The target is a volume per atom of 40.09 Å³, within 0.80 Å³. The candidates are 12 crystals that contain potassium. One candidate at a time is calculated with LDA in CP2K 2026.2.

The table gives the known mean atomic mass for every candidate.

\begin{tabular}{lrr}
\hline
candidate & structure & mean atomic mass (u) \\
\hline
CsKMgS2 & P-4m2 & 52.1 \\
CsKMgTe2 & P-4m2 & 90.3 \\
KIn9CoNi & P-6m2 & 99.2 \\
CsKMgSe2 & P-4m2 & 70.9 \\
KCu4S3 & P4/mmm & 48.7 \\
K2LaAgCl6 & Fm-3m & 53.8 \\
Rb2KBiF6 & Fm-3m & 53.3 \\
KInSe2 & I4/mcm & 78.0 \\
KAg2AsO4 & I-42m & 49.2 \\
K2CdSe2O6 & R-3m & 40.4 \\
KAgBr2 & P-3m1 & 76.7 \\
K2Se & antifluorite & 52.4 \\
\hline
\end{tabular}

Earlier results for crystals that contain potassium show a trend. Those with a higher mean atomic mass mostly have a larger volume per atom. This guides the choice of candidate. For K2CdSe2O6, the first candidate, the volume per atom is 15.40 Å³. The target is higher. Hence CsKMgTe2 is tried, whose mean atomic mass is higher at 90.3 u. Its value is 39.84 Å³. The crystal matches the target within the tolerance. No further candidates are needed.